Exercise: tuning the density of Ga2CdS4 (I-4) through the pressure

Problem: at which pressure does the density of Ga2CdS4 (I-4) reach 4.26 g/cm³, within 0.02 g/cm³? We answer this with calculations using LDA in Quantum ESPRESSO. The allowed settings are 0, 1.5, 3 and 6 GPa, and no others.

A first calculation at 1.5 GPa yields 4.38 g/cm³. Physics helps here: pressure raises the density. The current value is too high. So we move to 0 GPa. Its result is 4.25 g/cm³. The result agrees with the target 4.26 g/cm³ within the tolerance. We stop after two runs.